We want to find the share of Ga replaced by In that brings the lattice parameter b of Ga6Sb5As (Cm) to 4.638 Å, with a tolerance of 0.020 Å, using PET-OMat-S calculations in UPET. In this exercise the calculations can be carried out only at the settings 0, 16.7, 50, 83.3 and 100 %, so the answer must be chosen from among these values.

We begin at 16.7 % and obtain 4.392 Å.
That lies too low, but with only one result we cannot yet tell which way to move. A second run at 83.3 % gives 4.599 Å.
The straight line through the two latest runs meets the target at about 96 %. Taking the nearest available setting, 100 %, we find 4.649 Å.
The result is within the tolerance of the target, so we stop here, having made three runs.